The aim is to find, among 13 crystals of space group I4/mmm that contain palladium, a crystal whose mean nearest-neighbour distance is 2.728 Å, to within 0.020 Å. Candidates are calculated one after the other using r2SCAN+rVV10 in VASP. For every candidate, the mean atomic mass is known in advance. Here it is:

```
candidate  mean atomic mass (u)
Cs2PdI6                  125.96
Ti2Pd                     67.38
Na2PdI6                  101.53
ZrPd2Si2                  72.05
PdBi2                    174.79
TaPd3                    125.05
Zr2Pd                     96.29
PdP2                      56.12
PdPt2                    165.53
LaPd2Ge2                  99.40
Cu2Pd                     77.84
Hf2Pd                    154.47
PdPb2                    173.61
```

Among crystals of space group I4/mmm that contain palladium, a higher mean atomic mass has mostly gone with a larger mean nearest-neighbour distance in earlier results. That is a useful guide for picking the next candidate.

The first crystal calculated is PdBi2. Its mean nearest-neighbour distance is 2.965 Å. To bring the value down, a crystal with a lower mean atomic mass is needed. TaPd3, with a mean atomic mass of 125.05 u, gives 2.750 Å. Since the result is above the target, a crystal with a lower mean atomic mass comes next. Na2PdI6, at 101.53 u, gives 2.951 Å. Na2PdI6 breaks the rule of thumb, moving away from the target. So the mean atomic mass is only a rough guide, and the search goes on from here. To bring the value down, a crystal with a lower mean atomic mass is needed. Ti2Pd, with a mean atomic mass of 67.38 u, gives 2.726 Å. That matches 2.728 Å within the tolerance, so this crystal is the one sought, found after four runs.